Calculations with PET-MAD-S 1.6 in UPET were used to find the biaxial strain in the (100) plane giving Lu2Si2O7 (C2/m) a density of 6.144 g/cm³, within 0.020 g/cm³. The set of settings was fixed in advance at -3, -1.5, 0, +1.5 and +3 %, so runs could be made at these values only.

The run at 0 % came first and gave 6.257 g/cm³. The value so far was too high. Since stretching a crystal usually lowers its density, the next run used +1.5 %, which gave 6.147 g/cm³. The result fell within the tolerance, and no further runs were needed.